Finding the pressure at which HfSnPb2O6 (P4/mmm) reaches a target volume per atom

Find the pressure at which HfSnPb2O6 (P4/mmm) has a volume per atom of 13.419 Å³, within 0.040 Å³. The runs use MACE-MPA-0 in MACE 0.3.16. We may compute the crystal at 0, 2.5, 5 and 10 GPa and at no other setting.

Start at 0 GPa: the result is 14.149 Å³. With the value too high and given that pressure lowers the volume per atom, the search moves to 5 GPa. Result: 13.740 Å³. Drawing a straight line through the last two points puts the target near 8.9 GPa. We run the nearest setting, 10 GPa, and get 13.393 Å³. The result meets the target 13.419 Å³ within the tolerance, so no further run is needed.